The minimum direct gap of RbI (rock salt) is to reach 4.00 eV within 0.03 eV. The pressure needed is found by calculations with PBEsol in Quantum ESPRESSO. Runs are possible only at 0, 1.5, 3 and 4.5 GPa.

Starting at 4.5 GPa, the result is 4.32 eV. 1.5 GPa is tried next, as the first run, made at the outermost setting, came out too high and left settings on one side only. Result: 4.01 eV. The search is complete after two runs, as this result lies within tolerance.